The formation energy of 13 crystals that contain indium is calculated one candidate after another with r2SCAN in VASP 6.6.1, until one is within 0.090 eV/atom of −2.433 eV/atom.

For each candidate, the mean nearest-neighbour distance is already known from earlier calculations and is shown in the table.

| candidate | structure | mean nearest-neighbour distance (Å) |
|---|---|---|
| GaIn3P4 | R3m | 2.479 |
| GaIn5P6 | P-4m2 | 2.514 |
| AlIn5P6 | Cm | 2.489 |
| Al2In4B2Sb3As5 | P1 | 2.378 |
| Al3In3WO12 | R3 | 1.915 |
| InPtRuSb | Cm | 2.690 |
| ScAl2InO6 | P-3m1 | 1.923 |
| GaIn5As3N3 | Cm | 2.250 |
| Sc3Ga3In2N8 | Pm | 2.016 |
| Sc2Ga2InN5 | R3m | 2.197 |
| Al2In4Sb5As | P3m1 | 2.723 |
| Y2In3BN6 | Cm | 2.004 |
| In6SbAsP4 | C222 | 2.597 |

Earlier results for crystals that contain indium show that those with a larger mean nearest-neighbour distance mostly have a higher formation energy. This was used to guide the choice.

The first calculation is for Y2In3BN6 and gives −0.595 eV/atom.

Because the result is too high, Al3In3WO12 is calculated next, as its mean nearest-neighbour distance of 1.915 Å is smaller. It gives −2.436 eV/atom.

This is the crystal being searched for, and the search ends after two runs.